We look for the number of layers that brings the ionisation energy of GeSe (Pnma) to 4.825 eV, allowing a deviation of 0.003 eV. The runs are rev-vdW-DF2 calculations carried out in Quantum ESPRESSO 7.5. Calculations are available only at 1, 2, 3 and 4 layers, so the answer has to be chosen from among these settings.

A first calculation at 1 layer yields 4.746 eV. We started at one end of the available settings, and the value there is too low. Only the settings on the opposite side can help, so the next run uses 3 layers and yields 4.825 eV. The result agrees with 4.825 eV to within the tolerance, and no further runs are needed.